## Hf2Si3C5 (R3m): search over biaxial strain in the (0001) plane for a target mean nearest-neighbour distance

The question was at which biaxial strain in the (0001) plane the mean nearest-neighbour distance of Hf2Si3C5 (R3m) came to 1.9574 Å, within 0.0006 Å. This was answered by PBE calculations in VASP 6.6.1. The runs were limited to 0, +1, +2 and +3 %. No other settings were possible.

The series began at 0 %, with a result of 1.9502 Å. Result too low. Because stretching a crystal usually moves its atoms apart, the search moved to +1 %, which returned 1.9539 Å. The last two results, joined by a straight line, put the target near +1.9 %. The next run was at +2 %, the closest available, and gave 1.9577 Å. That met the target within the tolerance. The search was closed after three runs.